## SrMg2As2 (P-3m1): which thickness of a film with (11-20) faces gave the mean nearest-neighbour distance we were after

What we set out to find was the thickness of a film with (11-20) faces that brought the mean nearest-neighbour distance of SrMg2As2 (P-3m1) to 2.6770 Å within 0.0040 Å, using r2SCAN calculations in the unnamed plane-wave code. Only the settings 4.4, 8.8, 13.2 and 17.6 Å are admissible for the calculations.

We opened with a run at 8.8 Å. It returned 2.7173 Å. Since the result was too high and one run said nothing about the direction, the next run went at 17.6 Å. It came out at 2.7463 Å. That step went the wrong way, so we crossed to the other side and ran at 4.4 Å. It gave 2.6749 Å. That was within the tolerance, so we stopped there.

Here are all the runs we just went through, in the order we did them.

```
thickness (Å),mean nearest-neighbour distance (Å)
8.8,2.7173
17.6,2.7463
4.4,2.6749
```